The task is to find the biaxial strain in the (11-20) plane at which Ta2Al3C4 (P6_3/mmc) has a density of 8.34 g/cm³, within 0.02 g/cm³, using r2SCAN in VASP. Calculations are available only at the following settings: -2, -1, 0, +1 and +2 %.

The first run, at +1 %, gives 8.02 g/cm³. The result is too low, and because stretching a crystal usually lowers its density, the next setting is -1 %. It yields 8.24 g/cm³. By a linear estimate, the target lies at about -1.9 %. The next run uses the nearest available setting, -2 %, and gives 8.35 g/cm³. With this value inside the tolerance, the search is complete after three runs.